### Search for a specified minimum direct gap among crystals that contain zirconium

Among 9 crystals that contain zirconium, a crystal with a minimum direct gap of 4.38 eV within 0.10 eV is sought. The minimum direct gap is obtained for one candidate after another from rev-vdW-DF2 calculations in CP2K. Values of the mean nearest-neighbour distance from earlier calculations are available for all candidates and are tabulated below.

| candidate | structure | mean nearest-neighbour distance (Å) |
|---|---|---|
| ZrHfO4 | I4_1/a | 2.0507 |
| ZrTiPb2O6 | P4mm | 2.0594 |
| ZrHf3S8 | P2/m | 2.5343 |
| Ba2ZrTiO6 | P4/mmm | 2.1955 |
| ZrHfO4 | C2/m | 2.0947 |
| ZrO2 | CdI2 type | 2.1260 |
| ZrO2 | P4_2/nmc | 2.0907 |
| ZrPtSe2S2 | P2/m | 2.5108 |
| ZrHfO4 | P2_1/c | 2.0800 |

Earlier results for crystals that contain zirconium show that those with a larger mean nearest-neighbour distance mostly have a smaller minimum direct gap. This guides the choice of the next candidate.

The first candidate is ZrTiPb2O6, whose minimum direct gap comes out as 2.77 eV. With the result too low, a candidate with a smaller mean nearest-neighbour distance is selected, namely ZrHfO4 (I4_1/a) at 2.0507 Å. It yields 4.34 eV. The crystal sought has thus been found after two runs.